Calculations with SIESTA at the PBE level are employed to determine the pressure at which the density of AlNi (CsCl type) equals 6.10 g/cm³ within 0.01 g/cm³. Calculations are available only at 0, 2.5, 5 and 7.5 GPa, so the answer has to be drawn from these settings.

The search begins at 0 GPa, where the result is 5.86 g/cm³. The result so far was too low, and since pressure raises the density, the next run used 5 GPa, which gave 6.03 g/cm³.

The last two results, joined by a straight line, point to a setting of about 7.1 GPa. The nearest one, 7.5 GPa, gives 6.10 g/cm³. This lies within the tolerance, and the search ended there.